**Matching a prescribed band gap within a set of crystals of three elements**

Aim: a crystal among 11 crystals of three elements with a band gap of 1.077 eV, within 0.100 eV. Method: LDA in GPAW 26.7.0 with local orbitals, one candidate at a time. I took the crystal structures from a previous relaxation with PBEsol.

The table lists the known mean atomic mass of each candidate.

```
candidate  structure  mean atomic mass (u)
Ga2Si2O7        C2/m                  28.0
Cd4Te3Se          Cm                 113.9
MgGeS3           R-3                  38.6
HfSi5N8         R-3m                  30.8
CoBiS3          P4mm                  72.8
Cs2TeI6        Fm-3m                 128.3
MgCd2S3         P3m1                  57.6
MgZnS2          P3m1                  38.5
GePbO4          Cmmm                  57.3
SiGeO4          Cmmm                  27.5
ZrGeO4          Cmmm                  38.0
```

Among crystals of three elements, a higher mean atomic mass has mostly gone with a smaller band gap in earlier results. I let this guide my choice. I start with GePbO4. Its band gap comes out as 0.000 eV. Too low. The next candidate has a lower mean atomic mass: SiGeO4 (27.5 u). The result is 2.791 eV. The linear estimate points to a mean atomic mass of about 45.8 u. I take MgGeS3, whose mean atomic mass of 38.6 u is nearest among the remaining ones, and get 0.796 eV. I estimate with a straight line through the last two results that the target lies at a mean atomic mass of about 37.0 u. The nearest remaining candidate, ZrGeO4 (38.0 u), gives 1.070 eV. The result is close enough to 1.077 eV, so this crystal is my answer.